## Finding the strain along [100] under uniaxial stress that gives Ti2AlCu (Cmmm) the wanted Fermi velocity

We want to know at what strain along [100] under uniaxial stress the Fermi velocity of Ti2AlCu (Cmmm) comes to 2.93 ×10⁵ m/s, give or take 0.01 ×10⁵ m/s. To find out, we run r2SCAN in GPAW. The settings we are able to run are 0, +1.2, +2.4 and +3.6 %, and no others.

The first run, at 0 %, gives 3.20 ×10⁵ m/s. The first run used the setting at one end of the range, and its result was already too high. That leaves only the settings on one side, so the next run uses +2.4 %, which gives 3.01 ×10⁵ m/s. Fitting a straight line to the last two points gives about +3.4 %. The closest setting we can use is +3.6 %, with a result of 2.93 ×10⁵ m/s. This value is close enough to the target, and we stop after three runs.